What biaxial strain in the (110) plane gives LiCl (rock salt) the strain normal to the plane we are after

The question was at which biaxial strain in the (110) plane the strain normal to the plane of LiCl (rock salt) reaches 0.89 %, to within 0.20 %. I've tried to answer it with PBEsol calculations in VASP. We can run at -3, -1.5, +1.5 and +3 %, but not at anything in between or beyond those.

A first calculation at +3 % came out at -1.48 %.

Because a crystal that is stretched in a plane usually gets thinner across it, a value that is too low tells you which side of the range to search. I therefore went to +1.5 % and got -0.79 %.

A straight line through the last two runs reaches the target at about -2.2 %. The nearest available setting is -1.5 %, which gave 0.89 %.

That falls within the tolerance, so no further runs were needed.